### Looking through crystals that contain oxygen for a target value of band gap

Question: which of 14 crystals that contain oxygen has a band gap of 2.8 eV, within 0.2 eV? The band gap is calculated for one candidate at a time, with PBE in CP2K.

Each candidate already has a calculated formation energy. These are:

| candidate | structure | formation energy (eV/atom) |
|---|---|---|
| LuScSi2O7 | C2 | -3.14 |
| VAl3O6 | R3 | -2.77 |
| VBi2SbO8 | P-1 | -1.44 |
| K2Sn2O3 | R-3m | -1.34 |
| LuTaO4 | Pmn2_1 | -3.17 |
| Mg4PdO6 | R-3c | -1.72 |
| CrReW2O12 | I4/mmm | -1.84 |
| ZrTiO4 | C2/m | -3.22 |
| Y2HfGeO7 | Cm | -3.06 |
| YMg2NbO6 | Cc | -2.78 |
| SrTa2PbO6 | Fm-3m | -2.52 |
| LaAl2BiO6 | P4/mmm | -2.56 |
| La2SiPbO6 | I4/m | -2.47 |
| LaGaO3 | Pnma | -2.61 |

Choice of candidate uses a trend from earlier results: among crystals that contain oxygen, those with a higher formation energy mostly have a smaller band gap.

Beginning with LuTaO4 gives 4.4 eV. Since the value is too high, a crystal with a higher formation energy is chosen next. This is SrTa2PbO6, with -2.52 eV/atom, and it gives 0.0 eV. Drawing a straight line through the two latest points gives a formation energy of roughly -2.93 eV/atom. Y2HfGeO7, with -3.06 eV/atom, is nearest and yields 4.3 eV. Linear estimate: target at a formation energy near -2.87 eV/atom. Of the remaining candidates, YMg2NbO6 at -2.78 eV/atom comes closest. Result: 3.4 eV. By a straight-line estimate the target lies at a formation energy of about -2.59 eV/atom. Next is LaGaO3 (-2.61 eV/atom), the closest left: 3.2 eV. To bring the value down, LaAl2BiO6 is chosen (formation energy -2.56 eV/atom, higher). Result: 2.7 eV. That matches. Search done after six runs.